### Films with (100) faces screened for a prescribed ionisation energy

From a set of 13 films with (100) faces, a crystal with an ionisation energy of 5.703 eV, allowing a deviation of 0.100 eV, is to be found. Each candidate is calculated individually in SIESTA at the PBEsol level. Prior to these calculations, all structures were relaxed with r2SCAN.

The following table lists the band gap of every candidate, as known from earlier calculations.

\begin{tabular}{lrrr}
\hline
candidate & crystal structure & film & band gap (eV) \\
\hline
ZrSeO(100) & P4/nmm & 3.6 Å & 1.2 \\
Mg4ZnO5(100) & C2/m & 4.3 Å & 0.5 \\
Pb2SeS(100) & P4/nmm & 6.4 Å & 0.7 \\
Sc2O3(100) & C2/m & 22.5 Å & 3.7 \\
HfNbNO3(100) & P2\_1 & 14.9 Å & 2.5 \\
Sc3Al2N5(100) & C2/m & 13.2 Å & 0.9 \\
CdBiS2Br(100) & C2/m & 19.9 Å & 0.8 \\
SiC(100) & Pmma & 9.0 Å & 0.2 \\
Mg5ZnO6(100) & C2/m & 6.3 Å & 3.3 \\
GeO2(100) & rutile & 8.9 Å & 2.1 \\
NbCrO4(100) & I-4m2 & 7.7 Å & 0.4 \\
Li2GePbS4(100) & I-42m & 16.2 Å & 1.9 \\
La2BiN(100) & P4/nmm & 4.8 Å & 0.8 \\
\hline
\end{tabular}

For films with (100) faces, it is known from earlier results that a larger band gap is mostly accompanied by a higher ionisation energy. This trend is used to select the next candidate.

For Pb2SeS(100), the first candidate, the calculated ionisation energy is 4.544 eV. A larger band gap is sought in the next candidate because the last result lies below the target. This leads to Li2GePbS4(100), with 1.9 eV, which gives 6.040 eV. A linear estimate from the last two results places the target near a band gap of 1.6 eV. The closest remaining candidate is ZrSeO(100), at 1.2 eV, which yields 5.716 eV. This crystal is therefore accepted as the one looked for, and the search is concluded.